**Finding the share of Zr replaced by Hf that gives Zr3Ti5N4 (Amm2) a desired formation energy**

The question addressed here is at which share of Zr replaced by Hf the formation energy of Zr3Ti5N4 (Amm2) reaches −1.4341 eV/atom, within 0.0007 eV/atom, and it is answered by PBEsol calculations in Quantum ESPRESSO. Calculations are available only at 0, 33.3, 66.7 and 100 %, so the answer can be given only in terms of these settings.

The first run, at 33.3 %, gives −1.4252 eV/atom. Since the result is too high and the direction of change is not yet known, a second run is carried out at 100 %, which yields −1.4340 eV/atom. With this value inside the tolerance, the search is complete, having taken two runs in total.